### Search over pressure for a target lattice parameter a in Fe3Si (Fm-3m)

At which pressure does the lattice parameter a of Fe3Si (Fm-3m) come to 5.58 Å, within 0.01 Å? Calculations with PBE in GPAW 26.7.0 give the answer. Calculations are available only at the following settings: 0, 5, 10 and 20 GPa.

At 0 GPa, the first run gives 5.62 Å. We know that pressure usually shortens the lattice parameters. With the value too high, the next run uses 10 GPa and gives 5.54 Å. A straight line through the last two runs reaches the target at about 5.0 GPa. The nearest setting available is 5 GPa, which gives 5.58 Å. Since this is within the tolerance, the search is complete.